The task is to locate the strain along [1-100] under uniaxial stress at which MoC (WC type) reaches a transverse strain of 0.46 %, with a tolerance of 0.04 %. Calculations were done with r2SCAN in VASP 6.6.1. Runs are available only at -2, -1, +1 and +2 %.

Starting at +2 % yields -0.39 %. At this stage the value is too low. Given that a crystal that is stretched in one direction usually shrinks across it, +1 % is the setting to try. It returns -0.20 %. On a linear estimate the target lies at about -2.5 %. Running at the nearest available setting, -2 %, yields 0.44 %. This lies within tolerance of the target of 0.46 %, and the search ends after three runs.